Here we search for the pressure that brings the band gap of Tl3SbCl6 (Fm-3m) to 0.96 eV within 0.07 eV, using PBE in GPAW. Our choice is restricted to 0, 1.5, 3 and 6 GPa, because these are the only settings at which a run can be done.

The starting run at 0 GPa comes out at 1.37 eV. The first run used a setting at one end of the range, and its value came out too high. That leaves only settings on one side, so the next run uses 1.5 GPa, which gives 0.93 eV. With this, we are within the tolerance of the target, and no further runs are needed. By interpolation, the setting for exactly 0.96 eV is about 1.40 GPa.